# The strain along [010] under uniaxial stress at which Ta2VMoP4 (Pm) reaches a set transverse strain

At which strain along [010] under uniaxial stress does the transverse strain of Ta2VMoP4 (Pm) come to −0.455 %, within 0.050 %? The search answers this with PET-OMAD-S calculations in UPET. Calculations are available only at -2, -1, +1 and +2 %.

The starting point is −1 %. There the value is 0.248 %. A result that is too high calls for a change of setting. The change is chosen because a crystal that is stretched in one direction usually shrinks across it. +1 % is taken next. It yields −0.241 %.

The straight line through the last two points gives +1.9 %. The nearest possible setting is +2 %. There the value is −0.475 %. This value is close enough to the target. The search is complete.